Adjustment of strain along [001] under uniaxial stress to meet a volume per atom specification for TiCu (P4/nmm)

This memo reports a search for the strain along [001] under uniaxial stress at which TiCu (P4/nmm) has a volume per atom of 14.33 Å³, to within 0.01 Å³. All runs use PBE in VASP 6.6.1. Only the following settings can be checked: -3, -2, -1 and 0 %.

Starting at 0 % yields 14.45 Å³. The value so far is too high. Since stretching a crystal usually gives it more volume, the next run moves to -1 %, which gives 14.41 Å³. A straight line through the last two runs reaches the target at about -3.0 %. The nearest available setting is -3 %, which gives 14.33 Å³. The result meets the target (14.33 Å³) within tolerance. Search complete.